Dependence of the minimum direct gap of BaTiO3 (Amm2) on biaxial strain in the (010) plane

A target minimum direct gap of 4.01 eV for BaTiO3 (Amm2), within 0.01 eV, is approached by varying the biaxial strain in the (010) plane, with each run computed using G0W0@PBE in VASP. All calculations were carried out on structures previously relaxed with PBEsol. Runs could be performed at -1, 0, +1 and +2 % only.

A value of 4.08 eV results from the initial calculation at +1 %. The result is too high. Since a single run does not indicate which direction to take, a further calculation at -1 % is made, yielding 4.01 eV. The result falls within the tolerance, and the search was terminated at this point.